This section searches 11 crystals that contain tin for a crystal with a maximum zone-centre phonon frequency without LO shift of 390 cm⁻¹, allowing a deviation of 4 cm⁻¹. Calculations with PBE+D3(BJ) in the unnamed code are carried out for one candidate after another. The following table summarizes the volume per atom of the candidates, as obtained in earlier calculations.

| candidate | volume per atom (Å³) |
|---|---|
| SnSb2O6 (R3) | 15.01 |
| ZrNb2SnS8 (P3m1) | 20.22 |
| ZrSnS4 (P-3m1) | 22.16 |
| TiSnS4 (P2/m) | 20.48 |
| PtSnSeS3 (P3m1) | 21.20 |
| SnSeS (P6_3mc) | 22.88 |
| ZrSnSe4 (P2/m) | 25.18 |
| WSnSeS3 (P3m1) | 20.16 |
| SnS2 (CdI2 type) | 22.57 |
| Sn3Se2S4 (P-3m1) | 23.55 |
| Sn2SeS3 (P3m1) | 23.30 |

In earlier results for crystals that contain tin, those with a larger volume per atom mostly had a lower maximum zone-centre phonon frequency without LO shift. The search relies on this trend when choosing candidates.

The calculation for SnSb2O6, the first candidate, gives 682 cm⁻¹.

The value exceeds the target. The next choice is ZrSnS4, which has a larger volume per atom of 22.16 Å³, and the calculation gives 352 cm⁻¹.

A straight line through the last two results places the target at a volume per atom of about 21.34 Å³. Of the remaining candidates, PtSnSeS3 comes nearest, with 21.20 Å³, and it gives 329 cm⁻¹.

The calculation for PtSnSeS3 does not follow the expected trend and takes the result further from the target. This indicates that more than the volume per atom is involved, and the search carries on. Because the last result is too low, the search moves to a crystal with a smaller volume per atom, namely WSnSeS3 (20.16 Å³). The result is 388 cm⁻¹.

This is close enough to the target of 390 cm⁻¹, and the search among the crystals ends here.